The target is a density of 5.46 g/cm³ for InSb (wurtzite). A deviation of up to 0.02 g/cm³ is acceptable. We change the biaxial strain in the (0001) plane and calculate with TPSS in VASP. Keep in mind that only a few settings are available. They are -2, -1, 0, +1 and +2 %.

The first run is at -2 %. It gives 5.63 g/cm³. The current value is too high. Here the physics helps, since stretching a crystal usually lowers its density. The next setting is therefore -1 %. It gives 5.54 g/cm³. The last two runs define a straight line. That line hits the target near -0.1 %. We run at 0 %, the nearest setting, and obtain 5.46 g/cm³. This is within the tolerance. So the search stops here.